Question: for which biaxial strain in the (110) plane is the minimum direct gap of SiO2 (P4_12_12) equal to 7.53 eV, within 0.01 eV? I settle it with calculations at the HSE06 level in VASP. I did not relax the structures again, as this had been done beforehand with LDA. I can only carry out calculations at 0, +1, +2 and +3 % and at no other setting.

My first calculation is at 0 %, and the result is 7.63 eV.

Starting from the extreme setting gave a value that is too high, so I move inward to +2 %. The result is 7.53 eV.

With this I have met the target of 7.53 eV after two runs.